For ZnSe (zinc blende), we look for the biaxial strain in the (001) plane that brings the volume per atom to 23.2 Å³, allowing a tolerance of 0.1 Å³. Each run is a calculation with PBE in VASP. The calculations are limited to a fixed set of settings, namely -4.5, -3, -1.5 and 0 %, and no values in between are available.

Starting at 0 %, we find 23.6 Å³.

The value so far is too high. Since stretching a crystal usually gives it more volume, the next setting should lie on the side this indicates, and so we take -1.5 %, which gives 23.3 Å³.

This result is within the tolerance, so the search is finished.